The aim was to find the biaxial strain in the (0001) plane at which the mean nearest-neighbour distance of BaZrSi3O9 (P-6c2) reached 1.704 Å, within 0.001 Å. Each run was a rigid-ion Morse calculation in LAMMPS 22 Jul 2025. The calculations could be set up only at the following settings: -4.5, -3, -1.5 and 0 %.

The search began at 0 %, which gave 1.715 Å. At this point the result was too high. It is known that stretching a crystal usually moves its atoms apart, so the search moved to -1.5 %. This gave 1.710 Å. From the last two runs, a linear estimate placed the target near -3.3 %. The closest setting that could be used was -3 %, where the value was 1.705 Å. The result matched the target of 1.704 Å within the tolerance, and no further runs were made.